Candidates among crystals that contain oxygen for a required band gap

The task is to find, among 11 crystals that contain oxygen, one whose band gap equals 6.91 eV within 0.20 eV. Each candidate is calculated in turn with GPAW at the SCAN level. The calculations were performed on structures previously relaxed at the PBEsol level. For each candidate, the mean atomic mass is available in advance, as shown below.

| candidate | mean atomic mass (u) |
|---|---|
| CsCuO (Cmcm) | 70.82 |
| MnZnO3 (I4/mcm) | 33.66 |
| LiCuO2 (C2/m) | 25.62 |
| SnSiO4 (P2_1/c) | 35.13 |
| Mg2SiGeO6 (R3) | 24.53 |
| NbAlO4 (C2/m) | 30.65 |
| SiO2 (I4_1/amd) | 20.03 |
| Rb2NaAuO (P4/mmm) | 81.38 |
| BaSrHf2O6 (Fm-3m) | 67.79 |
| CsAgO (Cmcm) | 85.59 |
| K3GaO3 (C2/m) | 33.57 |

For crystals that contain oxygen, a smaller band gap has mostly been found together with a higher mean atomic mass in earlier results, and candidates are chosen on this basis. The first candidate is Rb2NaAuO, and its band gap comes out as 0.80 eV. As the value lies below the target, SiO2 is selected, having a lower mean atomic mass of 20.03 u. It gives 6.98 eV. This is the crystal that was sought, and the search ends after two runs.